**Screening of crystals of space group Fm-3m that contain fluorine for a target density**

The task was to find which of 10 crystals of space group Fm-3m that contain fluorine has a density of 3.9 g/cm³, within 0.1 g/cm³. The density was calculated for one candidate at a time with LDA in VASP 6.6.1.

For all candidates, the mean atomic mass was available beforehand, as listed below.

\begin{tabular}{lr}
\hline
candidate & mean atomic mass (u) \\
\hline
Cs3BiF6 & 72.2 \\
MgZrF6 & 28.7 \\
ZrF6 & 29.3 \\
Na3ScF6 & 22.8 \\
Cs2YTlF6 & 67.3 \\
CaPbF6 & 45.2 \\
SiH8N2F6 & 10.5 \\
K2LiAsF6 & 27.4 \\
Ba2IrO6F & 58.2 \\
TlCuF6 & 47.7 \\
\hline
\end{tabular}

For crystals of space group Fm-3m that contain fluorine, earlier results indicated that the density was mostly higher where the mean atomic mass was higher. The search made use of this.

SiH8N2F6 was calculated first. Its density came out at 2.4 g/cm³. To bring the value up, a higher mean atomic mass was needed. ZrF6, at 29.3 u, was calculated and returned 3.3 g/cm³. A straight line through the last two results put the target at a mean atomic mass of about 41.8 u. Of the remaining candidates, CaPbF6 came nearest (45.2 u) and gave 3.9 g/cm³. This crystal satisfied the criterion, and the search was closed.